What we want is the pressure at which NiCu2Ag3Sn2 (R3m) has a mean nearest-neighbour distance of 2.58 Å, give or take 0.01 Å. To find it, we run r2SCAN calculations in VASP. The runs available to us cover 0, 4, 8, 12 and 16 GPa, and nothing in between.

First we try 0 GPa, which gives 2.66 Å. We are too high at this point. The physics helps here: pressure usually brings the atoms closer together. So we move to 8 GPa, and that gives 2.60 Å. A linear estimate from the last two runs points to about 10.7 GPa. Taking the nearest available setting, 12 GPa, we get 2.58 Å. So we are within the tolerance of the target and can stop here.